Which of 9 crystals of space group I4/mmm has a minimum optical phonon frequency of 75 cm⁻¹, within a tolerance of 3 cm⁻¹? To answer this, the minimum optical phonon frequency of individual candidates is calculated in turn with HSE06 in the unnamed code.

Previous calculations have established the volume per atom of each candidate. The table below presents these values.

```
candidate   volume per atom (Å³)
TaAl3                     15.679
Ta2Mo3                    16.291
Pt3Re                     14.756
Al4Co2AgRu                12.744
TaPt2                     16.048
MgZr3                     22.451
AlHg2                     21.615
Al4Co2CuRu                12.117
Hf3C2N                    12.191
```

The choice of candidates draws on earlier results for crystals of space group I4/mmm, which indicate that a larger volume per atom mostly goes together with a lower minimum optical phonon frequency.

For Pt3Re, the first crystal considered, the minimum optical phonon frequency comes out as 115 cm⁻¹. The result is above the target, which points to a crystal with a larger volume per atom. For TaPt2, with a volume per atom of 16.048 Å³, the value obtained is 114 cm⁻¹. This value is too high, so a crystal with a larger volume per atom is considered next: MgZr3, whose volume per atom is 22.451 Å³. It gives 74 cm⁻¹. The deviation from the target lies within the tolerance. This crystal is accordingly the one sought, found after three runs.